This search looks for the biaxial strain in the (100) plane at which the effective hole mass of LuYSi2O7 (C2/m) comes to 2.634 mₑ, within 0.010 mₑ. Each run uses r2SCAN in VASP 6.6.1. Only the values -1.5, -1, -0.5 and 0 % can be sampled in the calculations.

A first run at -1.5 % yields 2.895 mₑ. Run one used the outermost setting, and the value came out too high. The remaining settings are all on one side. The search moved to -0.5 %. This run gave 2.710 mₑ. A linear estimate from the last two runs puts the target near -0.09 %. The closest setting is 0 %. It gives 2.630 mₑ. This is within the tolerance of the target. The search ends here.

For reference, every run is listed below in the order it was made.

| strain (%) | hole mass (mₑ) |
|---|---|
| -1.5 | 2.895 |
| -0.5 | 2.710 |
| 0 | 2.630 |